Target: a mean nearest-neighbour distance of 2.4301 Å for LiFe6Ge4 (R-3m), within 0.0009 Å. The biaxial strain in the (0001) plane is varied in PBEsol runs with GPAW 26.7.0. Runs are possible only at -1.5, -0.75, 0, +0.75 and +1.5 %.

The first run, at -1.5 %, gives 2.4173 Å. The current result is too low. This points to -0.75 %, because stretching a crystal usually moves its atoms apart, and the run at -0.75 % gives 2.4224 Å.

Moving further in the same direction, to 0 %, gives 2.4262 Å. Drawing a straight line through the last two results puts the target near +0.77 %. The closest available setting is +0.75 %, which gives 2.4301 Å. With this result inside the tolerance, the search is complete.